Finding the biaxial strain in the (0001) plane that gives KSrCO3F (P-6m2) the wanted density

At which biaxial strain in the (0001) plane does the density of KSrCO3F (P-6m2) reach 3.036 g/cm³, within 0.008 g/cm³? To answer this, we ran r2SCAN calculations in VASP. The available runs cover -3, -2, -1 and 0 %, and nothing in between or beyond.

Starting at −3 %, we get 3.187 g/cm³. The value so far is too high. Since stretching a crystal usually lowers its density, the next setting to try is −2 %, which gives 3.135 g/cm³.

From the last two runs, a linear estimate gives roughly −0.1 %. The next run is at 0 %, the nearest available, and gives 3.032 g/cm³. This lands within the tolerance around the target of 3.036 g/cm³, so no further runs are needed.